# Search over biaxial strain in the (001) plane for a specified strain normal to the plane of CuPtSn2 (Pnnm)

For CuPtSn2 (Pnnm), the biaxial strain in the (001) plane is sought at which the strain normal to the plane equals -2.37 % to within 0.30 %. The strain normal to the plane is calculated with PET-OMAD-S using UPET 0.3.1. It should be recorded that runs were possible at -3, -1.5, +1.5 and +3 % and at no other settings.

The initial run at -1.5 % returned 1.70 %. It is known that a crystal that is stretched in a plane usually gets thinner across it. As the present value is too high, the search moved to +1.5 %, which gave -1.61 %.

Since the last step did not go far enough, +3 % was tried next. The result was -3.24 %. The target of -2.37 % is bracketed by the results for +1.5 % and +3 %, which are neighbours among the available settings. Both miss the tolerance, so no setting is accepted. The result for +1.5 % is the closest, at -1.61 %. By linear interpolation the target would be reached at about +2.2 %.